Which of the crystals of three elements has the wanted effective electron mass

We look for a crystal among 9 crystals of three elements with an effective electron mass of 0.271 mₑ. A result within 0.009 mₑ counts. Each candidate is calculated on its own with LDA in CP2K. The crystal structures were relaxed with PBEsol before these calculations. We already have the band gap for each candidate from earlier calculations. Here they are.

```
candidate         band gap (eV)
Cd7Se2S5 (I-4m2)            0.6
Al2CS (R3m)                 0.8
ScGaO3 (R3c)                3.8
CaMg2Sb2 (P-3m1)            0.8
Mg3CdO4 (P-43m)             1.9
AlSbO4 (P3_121)             2.6
Si3SnO8 (R3m)               3.0
Al4InN5 (Immm)              2.9
B6P5N (P31m)                0.9
```

The choice was guided by earlier results for crystals of three elements. In that group, those with a larger band gap mostly have a larger effective electron mass.

The first candidate is Al4InN5. Its effective electron mass comes out as 0.373 mₑ. Since the result is too high, we look for a smaller band gap. AlSbO4 has 2.6 eV. Its result is 0.474 mₑ. The result for AlSbO4 moved away from the target. This goes against the rule of thumb. So band gap is not all that counts. We continue the search. Since the result is too high, we look for a smaller band gap. Mg3CdO4 has 1.9 eV. Its result is 0.265 mₑ. It meets the target within the tolerance. The search needed three runs to find this crystal.